**Choice of pressure for a set volume per atom of YTaO4 (P-4m2)**

This entry seeks the pressure at which YTaO4 (P-4m2) has a volume per atom of 11.490 Å³. A deviation of 0.040 Å³ is accepted. The runs use PBE in GPAW. Runs are available only at the following settings: 0, 3, 6 and 9 GPa.

Run one is at 0 GPa. It gives 11.619 Å³. It is known that pressure lowers the volume per atom. The value reached so far is too high. The next run therefore uses 6 GPa. Its result is 11.240 Å³. The last two runs define a straight line. It meets the target at about 2.0 GPa. At 3 GPa, the nearest setting, the value is 11.420 Å³. No available setting meets the target of 11.490 Å³. The two neighbouring settings 0 GPa and 3 GPa bracket it. Both results fall outside the tolerance. The nearest is 3 GPa, which gives 11.420 Å³. Linear interpolation puts the target near 1.9 GPa.